# Which biaxial strain in the (100) plane gives the wanted volume per atom for ZrCu (Cm)

The task is to find the biaxial strain in the (100) plane at which the volume per atom of ZrCu (Cm) reaches 17.88 Å³, within 0.02 Å³. Calculations with MACE-MPA-0 in MACE 0.3.16 answer it. The search is limited to -2.4, -1.2, 0, +1.2 and +2.4 %. Runs cannot be made at any other setting.

The search starts at 0 %. The result is 17.79 Å³. So far the result is too low. Since stretching a crystal usually gives it more volume, the search moves to +1.2 %. That run gives 17.88 Å³. This is within the tolerance. The search ends.